The target is a Fermi velocity of 10.55 ×10⁵ m/s for InPtSn (half-Heusler), within 0.02 ×10⁵ m/s. The setting to vary is the strain along [001] under uniaxial stress. Each run uses PBEsol in VASP. We can run the calculation at 0, +1.2, +2.4 and +3.6 %, and at no other setting.

First run: at +1.2 %, the value is 10.45 ×10⁵ m/s. The result falls short of the target. We need a second point to see the trend. At +3.6 %, the value is 10.15 ×10⁵ m/s. From the last two runs, a straight line gives about +0.4 %. We take 0 %, the nearest setting. It returns 10.54 ×10⁵ m/s. The result is close enough to 10.55 ×10⁵ m/s. No further run is needed.